The search covers 11 crystals that contain calcium, with a mean nearest-neighbour distance of 2.247 Å, within 0.050 Å, as the aim. One candidate at a time is calculated with PBEsol in GPAW 26.7.0.

Each candidate's mean atomic mass, known beforehand, is given below.

| candidate | mean atomic mass (u) |
|---|---|
| CaMnC2O6 (R-3) | 21.50 |
| CaSn (Cmcm) | 79.39 |
| CaNiAgP2 (I-4m2) | 53.72 |
| CaTi2S4 (P2/m) | 37.72 |
| CaMgMn2Bi4 (Pmm2) | 126.27 |
| CaSbAsO6 (P312) | 36.97 |
| CaHgF4 (Cmmm) | 52.78 |
| CaBi2 (Cmcm) | 152.68 |
| CaMgPb2P4 (I-4) | 75.33 |
| CaPd2As2 (I4/mmm) | 80.55 |
| CaHfSnPbO6 (F-43m) | 64.05 |

Earlier results for crystals that contain calcium show that those with a higher mean atomic mass mostly have a larger mean nearest-neighbour distance. The choice of candidate follows this rule.

First, CaMgMn2Bi4 is calculated, giving 2.979 Å. Too high. Moving to a lower mean atomic mass, the next candidate is CaMgPb2P4 (75.33 u), which gives 2.608 Å. A straight line through the two latest results suggests a mean atomic mass near 25.76 u. The remaining crystal closest to it is CaMnC2O6 (21.50 u), with a result of 1.487 Å. A straight line through the last two results puts the target at a mean atomic mass of about 57.99 u. Of the crystals left, CaNiAgP2 comes nearest, at 53.72 u, and gives 2.472 Å. Drawn through the last two results, a straight line meets the target at a mean atomic mass of about 46.36 u. Nearest among those left is CaHgF4, at 52.78 u. It yields 2.258 Å. The crystal sought is thus found, its value meeting the target of 2.247 Å within the tolerance.